**Screening crystals that contain nickel for a particular shear modulus**

One at a time, 11 crystals that contain nickel are examined with PET-OMat-S in UPET 0.3.1 to find a crystal whose shear modulus comes to 78.14 GPa, within 2.00 GPa.

For each candidate, the volume per atom is already known from previous calculations:

| candidate | structure | volume per atom (Å³) |
|---|---|---|
| NiPdSiGe | Pmn2_1 | 14.412 |
| CoNiAs2 | Pmma | 14.055 |
| YNiIr | Imma | 16.698 |
| Fe2NiPt5 | I4/mmm | 14.327 |
| Ni5Pd3Si2Ge6 | Pm | 14.443 |
| CoNi2Cu | I-4m2 | 11.023 |
| Mn3Fe3Ni4 | P4/mmm | 11.151 |
| MnNi5Pt6 | P4/mmm | 13.256 |
| NiAgPI | R3m | 21.066 |
| Co2Ni4Pt3 | C2/m | 12.556 |
| Al2Ni3P | R-3m | 12.083 |

For crystals that contain nickel, earlier work suggests a general tendency: where the volume per atom is larger, the shear modulus is mostly lower. The search makes use of this.

1. Calculated first, Al2Ni3P has a shear modulus of 57.45 GPa.
2. The last result lies below the target, which points to a crystal with a smaller volume per atom. CoNi2Cu, at 11.023 Å³, produces 77.06 GPa.

That matches the target of 78.14 GPa, so this crystal is the one being looked for.